In this section, 15 crystals of space group Cmmm were searched for one with a maximum instantaneous d-shell moment of 3.496 μB to within 0.070 μB. The runs were made one after another with PBEsol+DMFT in w2dynamics. The atomic positions and cells had been relaxed with r2SCAN before the present calculations were made. The calculations assume a paramagnet at 600 K. The maximum lasting d-shell moment of each candidate was known from earlier calculations and is listed in the following table.

\begin{tabular}{lr}
\hline
candidate & max. lasting moment of a d shell (μB) \\
\hline
Pt3Rh & 0.26 \\
BaPd3O4 & 0.01 \\
PdPt3 & 0.10 \\
ZnFe5 & 2.12 \\
V4C3O & 0.10 \\
Al3PtRu2 & 0.04 \\
ZnCd2Co6Si3 & 0.18 \\
Al4Ni3Cu & 0.03 \\
In3Ni2Ag & 0.06 \\
Zr3NbC4 & 0.00 \\
Mn3GaCo4 & 3.31 \\
IrRuO4 & 0.36 \\
Hf2NbN & 0.12 \\
HfMo2N & 0.11 \\
In3Ni2Au & 0.07 \\
\hline
\end{tabular}

For crystals of space group Cmmm, earlier work had found that the maximum instantaneous d-shell moment tended to be larger when the maximum lasting d-shell moment was larger. This served as a guide in choosing candidates.

The first crystal calculated was Pt3Rh. Its maximum instantaneous d-shell moment came out at 1.301 μB.

As the value was below the target, Mn3GaCo4 was calculated next, having a larger maximum lasting d-shell moment, 3.31 μB. It gave 3.516 μB.

The crystal examined last was accordingly the one being looked for.